Searching films with (10-11) faces for a given surface energy

I searched 9 films with (10-11) faces for a surface energy of 0.236 J/m², with a tolerance of 0.040 J/m², calculating one candidate at a time with PBE in Quantum ESPRESSO.

The table below lists the mean nearest-neighbour distance of every candidate, as known from earlier calculations.

| candidate | crystal structure | film | mean nearest-neighbour distance (Å) |
|---|---|---|---|
| Li2HfN2(10-11) | P-3m1 | 5.0 Å | 2.0447 |
| Li6TeO6(10-11) | R-3 | 10.0 Å | 1.9242 |
| Sb(10-11) | R-3m | 7.2 Å | 2.9693 |
| GeBi2Te2S2(10-11) | R-3m | 10.6 Å | 2.7128 |
| CaAl2Ge2(10-11) | P-3m1 | 9.7 Å | 2.6199 |
| In(10-11) | R-3m | 5.8 Å | 3.2630 |
| SrAl2Si2(10-11) | P-3m1 | 13.1 Å | 2.6206 |
| Bi(10-11) | R-3m | 11.3 Å | 3.1260 |
| Rh(10-11) | hcp | 10.4 Å | 2.6631 |

Earlier results for films with (10-11) faces suggest that the surface energy is mostly lower when the mean nearest-neighbour distance is larger. That guided my choice.

I started with CaAl2Ge2(10-11), which gives 0.873 J/m².

Since the value is too high, the next choice is Sb(10-11), whose mean nearest-neighbour distance is larger at 2.9693 Å. The result is 0.245 J/m².

So this is the crystal I was looking for.